Calculations with r2SCAN50 in VASP 6.6.1 were used to find the biaxial strain in the (010) plane at which Bi3SbTe4Se2 (Pm) has a band gap of 1.9 eV, within 0.1 eV. All structures were first relaxed with HSE06+D3, a method other than the one used here. No setting other than -2, -1, 0, +1 and +2 % is accessible to the calculations.

The first run, at -1 %, gave 2.1 eV. The value was too high, but one run cannot show the direction. We therefore ran a second calculation at +1 % and obtained 2.3 eV. From the last two runs, a linear estimate puts the target at about -3.0 %. The run at the nearest setting, -2 %, yielded 1.9 eV. This meets the tolerance. In total, the search required three runs.